Among 13 crystals that contain gallium, which one has a formation energy of -0.1503 eV/atom, to within 0.0300 eV/atom? Each candidate is calculated in turn with PET-MAD-S 1.6, using UPET. Each candidate is listed below together with its mean atomic mass, which is known in advance.

| candidate | mean atomic mass (u) |
|---|---|
| Al2Ga3InAs4P2 (Pm) | 62 |
| AlGaIn2SbAs3 (Amm2) | 84 |
| AlGaS3 (R-3) | 39 |
| Ga2InP3 (R3) | 58 |
| GaAuGeTe4 (Aem2) | 121 |
| AgGaS2 (P3m1) | 60 |
| AlGaAg2Se4 (I-4) | 79 |
| Sc2AlGaSb4 (P4/mmm) | 84 |
| YAl2Ga4InN8 (Cm) | 41 |
| ScGaInN3 (C2/c) | 45 |
| Al2GaInS6 (R3) | 43 |
| Al3Ga3Au2Ir2 (Pm) | 107 |
| Al2Ga4Sb3N3 (Cm) | 62 |

To guide the choice, we rely on earlier results for crystals that contain gallium: where the mean atomic mass is higher, the formation energy is mostly higher as well.

The search begins with AlGaAg2Se4, for which the result is -0.6428 eV/atom.

To bring the value up, we pick a crystal with a higher mean atomic mass: GaAuGeTe4, at 121 u. This gives -0.1345 eV/atom.

That matches the target of -0.1503 eV/atom within the tolerance, and the search is complete after two runs.